### Which of the films with (11-20) faces has the wanted surface energy

I search 13 films with (11-20) faces for a surface energy of 0.53 J/m², within 0.02 J/m². Each candidate gets its own Stillinger-Weber calculation in LAMMPS 22 Jul 2025. Here is the mean nearest-neighbour distance for each candidate, as known from earlier calculations.

```
candidate          crystal structure    film  mean nearest-neighbour distance (Å)
Cd5Se2S3(11-20)                  R3m   8.4 Å                                 2.54
HgSe(11-20)                 wurtzite  10.9 Å                                 2.63
Cd2SeS(11-20)                    R3m   8.4 Å                                 2.55
Cd2TeS(11-20)                    R3m   8.7 Å                                 2.60
Cd4SeS3(11-20)                  P3m1  10.6 Å                                 2.54
Zn2CdSe3(11-20)                 P3m1   8.1 Å                                 2.48
Cd5SeS4(11-20)                   R3m   8.5 Å                                 2.53
Zn3SeS2(11-20)                  P3m1   7.7 Å                                 2.36
Hg2TeSe(11-20)                   R3m  11.2 Å                                 2.68
Zn5Te2Se2S(11-20)                R3m   8.3 Å                                 2.47
ZnHgTeSe(11-20)                 P3m1   6.5 Å                                 2.55
Zn2TeS(11-20)                    R3m   8.1 Å                                 2.43
ZnS(11-20)                  wurtzite   7.7 Å                                 2.34
```

The choice follows a trend from earlier results for films with (11-20) faces: a larger mean nearest-neighbour distance mostly comes with a lower surface energy.

The first candidate is Cd2TeS(11-20), with a surface energy of 0.66 J/m².

Too high, so I move to a larger mean nearest-neighbour distance. Hg2TeSe(11-20) has 2.68 Å and comes out at 0.45 J/m².

From the last two results, a straight line gives about 2.65 Å for the mean nearest-neighbour distance. I take HgSe(11-20) (2.63 Å), the nearest candidate left, and get 0.53 J/m².

That is within the tolerance, so this is the crystal the search was for.